This entry seeks the pressure at which NiSe (NiAs type) has a volume per atom of 15.1 Å³. A deviation of 0.1 Å³ is accepted. The runs use r2SCAN in VASP. Each run must use one of the settings 0, 2.5, 5 and 7.5 GPa.

Run one is at 2.5 GPa. It gives 14.9 Å³. It is known that pressure lowers the volume per atom. The value reached so far is too low. The next run therefore uses 0 GPa. Its result is 15.2 Å³. The result matches the target of 15.1 Å³ within the tolerance. The search stops after two runs.